# Search among crystals of three elements by Young's modulus

Among 16 crystals of three elements, the aim is a Young's modulus of 367 GPa within 10 GPa. Candidates are calculated one after another with PET-OMat-S in UPET. The table below lists the volume per atom of each candidate, taken from earlier calculations.

| candidate | structure | volume per atom (Å³) |
|---|---|---|
| CoNi2Pt | R-3m | 12.3 |
| Si6SnC7 | I-4m2 | 11.2 |
| MnCoAs | half-Heusler | 14.0 |
| Nb3AsP2 | Fdd2 | 16.7 |
| Cd4Se3S | P3m1 | 28.9 |
| Mo3Si5Ge | Cm | 13.8 |
| Co4RuSi10 | R-3m | 13.3 |
| NaZnGe | P4/nmm | 21.1 |
| MnNi2Pt | Pmmm | 12.7 |
| Co5CuTe8 | F-43m | 21.6 |
| Mg5SeS4 | Cm | 23.8 |
| Al3Co2Cu | C2/m | 12.7 |
| Ta3NbAl8 | P3m1 | 15.8 |
| NbMnBi2 | P-3m1 | 23.9 |
| Na6BiP | P-3m1 | 27.9 |
| SrHfBi6 | P4/mmm | 30.6 |

Guiding the choice is a trend seen in earlier results for crystals of three elements: a larger volume per atom mostly goes with a lower Young's modulus. A first calculation, for CoNi2Pt, yields a Young's modulus of 254 GPa. The next candidate, Si6SnC7, has a smaller volume per atom (11.2 Å³), as the last result was too low. It gives 374 GPa. With this crystal found, the search is complete after two runs.